### Looking among films with (10-11) faces for one with a given band gap

Among 10 films with (10-11) faces, which one reaches a band gap of 2.49 eV, within 0.20 eV? Candidates are calculated one by one with r2SCAN+D3(BJ) in the unnamed plane-wave code. Earlier calculations give the mean nearest-neighbour distance of every candidate, listed below.

| candidate | crystal structure | film | mean nearest-neighbour distance (Å) |
|---|---|---|---|
| LiNbO3(10-11) | R-3 | 13.0 Å | 1.8920 |
| ThAg2(10-11) | P6/mmm | 10.3 Å | 2.9083 |
| Zr3O2(10-11) | R-3c | 13.8 Å | 2.2014 |
| MgZn2N2(10-11) | P-3m1 | 7.7 Å | 2.0631 |
| Ca2SF2(10-11) | P-3m1 | 9.0 Å | 2.3005 |
| Al2O3(10-11) | R-3c | 7.9 Å | 1.7644 |
| GeO2(10-11) | P3_121 | 13.8 Å | 1.7128 |
| ZnGeO3(10-11) | R-3 | 16.5 Å | 1.8528 |
| GaInO3(10-11) | R-3 | 8.6 Å | 1.9143 |
| Ag(10-11) | P6_3/mmc | 4.2 Å | 2.8317 |

Going by earlier results for films with (10-11) faces, those with a larger mean nearest-neighbour distance mostly have a smaller band gap. This guides which one to try.

First up is Al2O3(10-11), which gives 4.63 eV.

With the last result too high, Ca2SF2(10-11) follows (mean nearest-neighbour distance 2.3005 Å, which is larger), and it gives 1.41 eV.

The last two results, joined by a straight line, reach the target at a mean nearest-neighbour distance of about 2.1207 Å. So next is MgZn2N2(10-11), with 2.0631 Å, giving 0.78 eV.

That moved away from the target for MgZn2N2(10-11), so the rule based on mean nearest-neighbour distance clearly has limits. Since the result is below the target, I picked ZnGeO3(10-11), with a smaller mean nearest-neighbour distance of 1.8528 Å, and got 2.48 eV.

It falls within the tolerance, so the crystal has been found.